**Selecting from potassium vacancies by defect formation energy**

The question is which of 8 potassium vacancies has a defect formation energy of 2.0 eV within 0.1 eV. To answer it, we calculate the defect formation energy with SevenNet-0 in SevenNet, taking the candidates one by one. The table below gives the maximum shift of a host atom of every candidate, taken from earlier calculations.

| candidate | crystal structure | defect | max. shift of a host atom (Å) |
|---|---|---|---|
| K2SnO3 | Pnma | K vacancy, cell of 23 atoms | 0.27 |
| K2PtH6 | Fm-3m | K vacancy, cell of 35 atoms | 0.03 |
| KPt2S3 | R-3m | K vacancy, cell of 23 atoms | 0.09 |
| K4I3Cl | Pm-3m | K vacancy (next to 2 Cl and 4 I), cell of 31 atoms | 0.38 |
| K2TaNbO6 | Fm-3m | K vacancy, cell of 39 atoms | 0.19 |
| KBe2BO3F2 | R32 | K vacancy, cell of 35 atoms | 0.17 |
| K2CaC2O6 | R-3m | K vacancy, cell of 32 atoms | 0.29 |
| KCl | rock salt | K vacancy, cell of 31 atoms | 0.16 |

Since earlier results for potassium vacancies mostly pair a larger maximum shift of a host atom with a higher defect formation energy, we can use the maximum shift of a host atom to steer the search among these candidates. We start with the K vacancy in K4I3Cl, whose defect formation energy comes out as 2.3 eV. As the last result is too high, we pick the K vacancy in K2CaC2O6, whose maximum shift of a host atom of 0.29 Å is smaller, and find 3.3 eV. Against the rule of thumb, the result for the K vacancy in K2CaC2O6 moved away from the target, so the maximum shift of a host atom alone does not settle the matter. We proceed with the next step. Since the result is too high, the K vacancy in K2TaNbO6 comes next. Its maximum shift of a host atom of 0.19 Å is smaller. The calculation gives 3.2 eV. Since the result is too high, the K vacancy in KPt2S3 comes next. Its maximum shift of a host atom of 0.09 Å is smaller. The calculation gives 1.9 eV. Since this is within the tolerance of the target, this crystal is the one we were looking for.